The aim here is to find the strain along [001] under uniaxial stress at which InSb (zinc blende) has a transverse strain of 0.71 %, give or take 0.07 %. Each run uses PBE+D3(BJ) in VASP. The available settings are limited to -2, -1, +1 and +2 %.

The first run, at +1 %, gives −0.36 %.

The value so far is too low. Since a crystal that is stretched in one direction usually shrinks across it, the next run uses −2 %, which gives 0.74 %.

This result is within tolerance, and the search is done.

An interpolation between the runs puts the exact value of 0.71 % at about −1.92 %.